**Selecting from crystals that contain tungsten by formation energy**

This search asks which of 13 crystals that contain tungsten reaches a formation energy of -2.23 eV/atom, within 0.08 eV/atom. The formation energy is computed for a single candidate at each step, with r2SCAN in VASP. Earlier calculations give the mean nearest-neighbour distance of each candidate, listed below.

```
candidate,mean nearest-neighbour distance (Å)
WMoSiN (Pmm2),2.2682
Nb2VWO8 (Cmm2),1.9677
ZrAlWC (P-3m1),2.3399
NbPdW2Si5 (Cm),2.5798
NiWPb2O6 (Fm-3m),2.1153
PdWMoSi3 (Amm2),2.5654
Cr5W2N7 (P-6m2),2.0637
Ta2W3N5 (Cm),2.1930
W2MoO9 (Cmmm),1.9019
Ir2RuWO8 (Cmm2),1.9524
W3MoO12 (Pmmm),1.9006
TiNbAl5W (P4/mmm),2.7693
RbKWCl6 (F-43m),2.6203
```

Earlier results give us a hint for crystals that contain tungsten. Those whose mean nearest-neighbour distance is larger mostly have a formation energy that is higher, so we pick candidates with that in mind. For TiNbAl5W, the first candidate, we obtain -0.27 eV/atom. With the result above the target, the next choice is NiWPb2O6, which has a smaller mean nearest-neighbour distance of 2.1153 Å. Its result is -1.72 eV/atom. Since the result is above the target, we pick a crystal with a smaller mean nearest-neighbour distance, namely Ir2RuWO8 (1.9524 Å). It gives -1.33 eV/atom. With Ir2RuWO8, the result went the wrong way, so the mean nearest-neighbour distance clearly is not the whole story. We keep searching. We need to come down, so we try a smaller mean nearest-neighbour distance: W3MoO12 at 1.9006 Å, which gives -2.21 eV/atom. That matches the target of -2.23 eV/atom, so this is the crystal we were looking for, found after four runs.